The task is to find, among 11 films that contain sodium, one with an electron affinity within 0.1 eV of 1.6 eV. Each candidate requires a separate PBEsol calculation in VASP 6.6.1.

Known band gap of the candidates (earlier calculations):

| candidate | crystal structure | film | band gap (eV) |
|---|---|---|---|
| Na3AlP2(001) | Ibam | 9.0 Å | 1.0 |
| Na3BrCl2(110) | I4/mmm | 5.7 Å | 4.8 |
| Na3PSeS3(001) | – | 14 Å, Se at the surface | 2.1 |
| Na3P(0001) | P6_3/mmc | 4.4 Å | 0.5 |
| NaLiAsPN4(100) | I-4 | 12.4 Å | 1.2 |
| NaCl(001) | rock salt | 14.0 Å | 5.0 |
| NaLiH4N2(010) | Fdd2 | 6.3 Å | 2.2 |
| Na2CdSnS4(001) | I-42m | 13.1 Å | 0.7 |
| Cs2NaFeF6(110) | Fm-3m | 12.3 Å | 0.9 |
| NaSb(001) | P2_1/c | 5.5 Å | 1.2 |
| Na2CdCl4(010) | Pbam | 5.9 Å | 4.0 |

Among films that contain sodium, a larger band gap has in earlier results mostly gone with a smaller electron affinity. The choice of candidates follows this rule. The first candidate is Na3P(0001), with an electron affinity of 2.1 eV. The result exceeds the target. The next candidate has a larger band gap: NaLiAsPN4(100) (1.2 eV), giving 3.3 eV. For NaLiAsPN4(100) the value departs from the target against the expected trend. Factors other than the band gap evidently contribute, and the search proceeds. Since the value lies above the target, NaLiH4N2(010) is chosen for its larger band gap of 2.2 eV. It yields 1.6 eV. With this result the crystal matches the target of 1.6 eV within the tolerance, and the search stops.